At which biaxial strain in the (110) plane does the mean nearest-neighbour distance of KInTe2 (I4/mcm) come to 3.110 Å, to within 0.001 Å? We answer this question with PBE calculations in CP2K. Only the settings 0, +1.5, +3 and +4.5 % may be used for runs. Intermediate values are not accessible.

The calculation at 0 %, our starting point, gives 3.081 Å. Because stretching a crystal usually moves its atoms apart, a result that is too low tells us on which side of the current setting to look. The next run uses +3 % and yields 3.101 Å.

A linear estimate from the last two results places the target near +4.3 %. We therefore run at +4.5 %, the nearest setting available, and obtain 3.110 Å. This value is close enough to 3.110 Å, and the search is complete after three runs.